We calculate the effective hole mass of 17 crystals that contain gallium with r2SCAN in the unnamed plane-wave code, one candidate at a time, until one comes within 0.08 mₑ of 0.64 mₑ. For reference, the candidates and their minimum direct gaps from earlier calculations are:

```
candidate           minimum direct gap (eV)
GaIn4AsP4 (R3m)                        0.50
AlGaInN3 (P6_3mc)                      1.33
Al2GaIn2N5 (R3m)                       1.09
Ga2BP3 (Imm2)                          1.43
YGa2InO6 (P-3m1)                       2.84
Ga3In4AsP6 (Cm)                        1.21
Ga4SiSnO10 (Amm2)                      3.37
GaIn2AsP2 (Cc)                         0.97
Al2Ga2InP5 (Imm2)                      1.74
Al2GaInN4 (P-6m2)                      2.15
Al2GaInSb4 (Pmm2)                      0.92
LuGaO3 (R-3c)                          4.66
Be2GaCuS4 (I-42m)                      2.80
Y5GaN6 (P-6m2)                         1.38
GaPSe2S2 (C2)                          2.35
GaAuSiSe4 (I-4)                        1.58
Ga4GeSb2Se (I-42m)                     0.33
```

The search draws on a trend seen in earlier results for crystals that contain gallium: a larger minimum direct gap mostly comes with a larger effective hole mass.

We start with Ga2BP3, which gives 0.24 mₑ. Too low, so we pick a candidate with a larger minimum direct gap. Al2GaInN4 has 2.15 eV and gives 0.60 mₑ. This crystal meets the target within the tolerance. The search took two runs in total.